The target was a net spin moment per atom of 0.313 μB, within 0.010 μB, among 10 crystals that contain oxygen. Each candidate was calculated separately with PBEsol in VASP 6.6.1.

Values of the density of states near the Fermi level, taken from earlier calculations, were available for all candidates and are listed below.

| candidate | structure | DOS within 0.2 eV of the Fermi level (states/eV per atom) |
|---|---|---|
| Sr2ZrOsO6 | P4/mmm | 0.3 |
| CoHgO2 | R3m | 0.6 |
| Ba2VCoO6 | Pmm2 | 0.3 |
| TiTaO4 | R-3m | 0.7 |
| Sc2NiO4 | I4/mmm | 0.2 |
| CdCo3O4 | Pm-3m | 1.6 |
| V2SO2 | I4_1md | 0.8 |
| BaCaRu2O6 | Pm | 0.5 |
| Sr2ZnOsO6 | Fm-3m | 0.4 |
| Sr2CoCu2S2O2 | I4/mmm | 0.4 |

Since earlier results for crystals that contain oxygen had mostly paired a higher density of states near the Fermi level with a larger net spin moment per atom, this relation was used to pick the next candidate.

1. First, CdCo3O4 was calculated, giving 1.113 μB.
2. Since the value was above the target, the search moved to a lower density of states near the Fermi level with BaCaRu2O6, at 0.5 states/eV per atom, which gave 0.313 μB.

The result matched the target of 0.313 μB within the tolerance, so this crystal was the one sought.